We want to find the pressure at which Li2NbOsS6 (R-3) has a volume per atom of 16.06 Å³, to within 0.09 Å³. The calculations use SevenNet-l3i5 in SevenNet. Only the settings 0, 2, 4, 6 and 8 GPa can actually be computed here.

The first run, at 0 GPa, gives 17.86 Å³.

So far the result is too high. We know that pressure lowers the volume per atom. That points us to 4 GPa, and this run gives 16.91 Å³.

A straight line through the last two runs reaches the target at about 7.6 GPa. The nearest available setting is 8 GPa, and it gives 16.06 Å³.

This lands close enough to 16.06 Å³, and we stop.